### Looking for the share of Al replaced by B that gives Al6P5N (P31m) the wanted lattice parameter c

Goal for Al6P5N (P31m): find the share of Al replaced by B at which its lattice parameter c reaches 5.79 Å, within 0.05 Å. We calculate this with PET-MAD-S 1.6 in UPET. The available settings are limited to 0, 33.3, 66.7, 83.3 and 100 %, and the answer must be sought among these.

We started at 0 % and got 6.12 Å. Since the first run already used an extreme setting and its value was too high, the search can only move one way. 33.3 % is next and gives 5.76 Å.

That matches 5.79 Å within the tolerance. Search finished. By interpolation between runs, 5.79 Å exactly would sit at about 30.5 %.